## Searching among crystals of space group P4mm that contain oxygen for a given mean nearest-neighbour distance

Here we search 12 crystals of space group P4mm that contain oxygen for a mean nearest-neighbour distance of 1.762 Å, allowing 0.009 Å either way. Every calculation is an r2SCAN+rVV10 run in VASP 6.6.1, made for one candidate before moving on. For every candidate the mean atomic mass is known beforehand, as listed here.

```
candidate   mean atomic mass (u)
Cd2CuSn3O6                  61.7
GeSnO2                      55.8
ZnCdSnO3                    57.4
CuSnO2                      53.6
CrTeO6                      34.4
CuSn3O4                     60.5
MgCdGe2O4                   43.2
MgCdSn2O4                   54.8
SrSnBr2O2                   66.4
MgCdPb2O4                   76.9
ZnPbO2                      76.1
SnPbO2                      89.5
```

For crystals of space group P4mm that contain oxygen, earlier results indicate that the mean nearest-neighbour distance is mostly larger where the mean atomic mass is higher. We let this steer the search.

1. The first candidate is CuSnO2, whose mean nearest-neighbour distance comes out at 2.004 Å.
2. That is too high, so we turn to a crystal with a lower mean atomic mass: CrTeO6, whose mean atomic mass is 34.4 u. It gives 1.765 Å.

So this is the crystal we were seeking, and no further candidates need be examined.